We sought the pressure at which the maximum zone-centre phonon frequency without LO shift of Na2HgO2 (I4/mmm) reaches 634 cm⁻¹ to within 2 cm⁻¹, using PBEsol calculations in VASP. Runs are available at 0, 2.5, 5 and 7.5 GPa and at no other settings.

The first run was performed at 0 GPa and gave 622 cm⁻¹. An extreme setting was used for the first run, and its value fell short of the target. The remaining candidates therefore all lay to one side of it. Moving to 5 GPa gave 647 cm⁻¹. A linear estimate based on the last two runs places the target near 2.4 GPa. We therefore calculated at 2.5 GPa, the closest available setting, and obtained 634 cm⁻¹. With this value inside the tolerance, the search was concluded.